A screen of crystals that contain magnesium by effective electron mass

To find a crystal with an effective electron mass of 0.45 mₑ within 0.01 mₑ among 10 crystals that contain magnesium, candidates are calculated one after another with r2SCAN in VASP. For each candidate, the minimum direct gap is known from earlier calculations and appears in the following table.

| candidate | minimum direct gap (eV) |
|---|---|
| MgZn2CdTe4 (P-4m2) | 1.7 |
| MgSiP2O8 (Amm2) | 4.5 |
| MgZn2O3 (Imm2) | 2.0 |
| Mg3Hg2O5 (R-3m) | 1.0 |
| Mg2Zn3O5 (Cm) | 2.1 |
| CaMgSi2O6 (C2/c) | 5.9 |
| MgZnCdO3 (Cm) | 1.2 |
| MgPbSeS (P3m1) | 2.0 |
| CsMgSb (P4/nmm) | 1.2 |
| Mg2Hg2Te3S (Pmm2) | 0.8 |

Earlier results show a trend among crystals that contain magnesium: the minimum direct gap and the effective electron mass mostly rise together, so a larger minimum direct gap points to a larger effective electron mass. The candidates are chosen accordingly.

1. Calculation starts with MgZn2CdTe4, whose effective electron mass comes out at 0.13 mₑ.
2. Since the result falls short of the target, the next choice is CaMgSi2O6, whose minimum direct gap of 5.9 eV is larger. It yields 0.45 mₑ.

This is the crystal sought, and the search ends.